### Finding the pressure that gives PbTiO3 (cubic perovskite) the mean nearest-neighbour distance I want

Which pressure brings the mean nearest-neighbour distance of PbTiO3 (cubic perovskite) to 2.120 Å, within 0.002 Å, can be answered with RPBE calculations in GPAW 26.7.0, and that is what was done here. We can run the calculation at 0, 3, 6 and 12 GPa and at no other setting.

At 0 GPa, the first result is 2.167 Å. Because pressure usually brings the atoms closer together, a result that is too high points toward 3 GPa. Running that setting gives 2.154 Å. Drawing a straight line through the two most recent points puts the target near 10.8 GPa, so the next run is at 12 GPa, the closest setting available, and it yields 2.120 Å. This is close enough to the target of 2.120 Å, and the search ends after three runs.

The table below lists every run from the steps above, in the order they were carried out.

| pressure (GPa) | mean nearest-neighbour distance (Å) |
|---|---|
| 0 | 2.167 |
| 3 | 2.154 |
| 12 | 2.120 |